On finding a specified Debye temperature among crystals that contain indium

The question is which of 12 crystals that contain indium has a Debye temperature of 263 K, within 7 K. The Debye temperature is calculated for one candidate at a time with PBE+D3(BJ) in VASP. From earlier calculations, the mean nearest-neighbour distance of the candidates is as follows.

<table>
<tr><th>candidate</th><th>mean nearest-neighbour distance (Å)</th></tr>
<tr><td>InN (zinc blende)</td><td>2.17</td></tr>
<tr><td>InSb (zinc blende)</td><td>2.83</td></tr>
<tr><td>InN (rock salt)</td><td>2.33</td></tr>
<tr><td>InSe (rock salt)</td><td>2.92</td></tr>
<tr><td>La3In (Cu3Au type)</td><td>3.53</td></tr>
<tr><td>InAs (zinc blende)</td><td>2.65</td></tr>
<tr><td>InSe (NiAs type)</td><td>2.93</td></tr>
<tr><td>In2AsP (P-4m2)</td><td>2.58</td></tr>
<tr><td>InP (zinc blende)</td><td>2.55</td></tr>
<tr><td>InN (wurtzite)</td><td>2.17</td></tr>
<tr><td>InP (wurtzite)</td><td>2.55</td></tr>
<tr><td>In4SeS3 (P1)</td><td>2.58</td></tr>
</table>

In earlier results for crystals that contain indium, the mean nearest-neighbour distance and the Debye temperature mostly move in opposite directions, a larger mean nearest-neighbour distance corresponding to a lower Debye temperature. This trend directs the search.

1. Starting with InN (rock salt), one obtains 496 K.
2. This is too high, so a crystal with a larger mean nearest-neighbour distance is taken next: La3In, with a mean nearest-neighbour distance of 3.53 Å. It gives 182 K.
3. Too low a result calls for a smaller mean nearest-neighbour distance. The candidate InSe (NiAs type), at 2.93 Å, gives 226 K.
4. The value lies below the target. Choosing a smaller mean nearest-neighbour distance, the next candidate is InAs at 2.65 Å, giving 230 K.
5. Being below the target, the result points to a crystal with a smaller mean nearest-neighbour distance. For InP (zinc blende), with 2.55 Å, the calculation gives 291 K.
6. Since the value is too high, the search moves to a larger mean nearest-neighbour distance and takes In2AsP (2.58 Å), which yields 258 K.

This crystal is therefore the one sought, and the search ends.